The aim is to find, by calculation with PBEsol in CP2K, the strain along [11-20] under uniaxial stress for which the uniaxial stress of RuMo (WC type) equals -4.8 GPa within 0.8 GPa. Calculations are available at -2, -1, +1 and +2 % and at no other settings.

A first calculation is made at +2 % and returns 5.3 GPa. So far the result is too high. It is known that more stretching needs more tensile stress, and this points the search toward -1 %. The value there is -3.3 GPa. The change was right in direction but too small. A run at -2 %, further along, yields -7.3 GPa. The neighbouring settings -2 % and -1 % bracket the target of -4.8 GPa, yet neither result lies within the tolerance. The closer of the two is -1 %, with -3.3 GPa. A straight line between the two results reaches the target at about -1.4 %.